For NbCu3S4 (P-43m), which share of S replaced by Se gives a density of 4.41 g/cm³? A result within 0.06 g/cm³ counts. We find out with PBE in VASP. Keep the available settings in mind. They are 0, 25, 50, 75 and 100 %, and nothing in between.

The first try is at 0 %, and it gives 4.02 g/cm³.

The first run sat at one end of the settings, and the value was too low. There is nowhere to go but the other way. So the next run uses 25 %, which gives 4.37 g/cm³.

That falls within the tolerance. We are done after two runs.